## On the shear strain between [11-20] and [1-100] required for a given band gap of Al2GaB3N6 (P3m1)

For Al2GaB3N6 (P3m1), the shear strain between [11-20] and [1-100] is sought at which the band gap comes to 3.367 eV, within 0.010 eV. Each run is a calculation with PBEsol in VASP 6.6.1. The set of settings at which calculations were possible is limited to 0, +1.5, +3 and +4.5 %.

At +3 %, the initial run yields 3.299 eV.

This falls below the target. A second calculation, at 0 %, is needed to determine the direction of change, and it gives 3.432 eV.

The last two results, joined by a straight line, indicate a setting of about +1.5 %. The next run uses the closest available value, +1.5 %, and gives 3.367 eV.

This value meets the target of 3.367 eV within the tolerance, so no further runs are required.